For GeSnO4 (P2_1/c), the biaxial strain in the (001) plane is sought that gives a density of 6.422 g/cm³, with a tolerance of 0.010 g/cm³. All runs use PBE in the unnamed code. The available settings are limited to -0.8, 0, +0.8 and +1.6 %, and each run uses one of these.

First setting: 0 %. Result: 6.362 g/cm³. The current result is too low. It is known that stretching a crystal usually lowers its density, so the search moves to -0.8 %, where the value is 6.428 g/cm³. The result agrees with the target of 6.422 g/cm³ to within the tolerance, so the search is complete after two runs.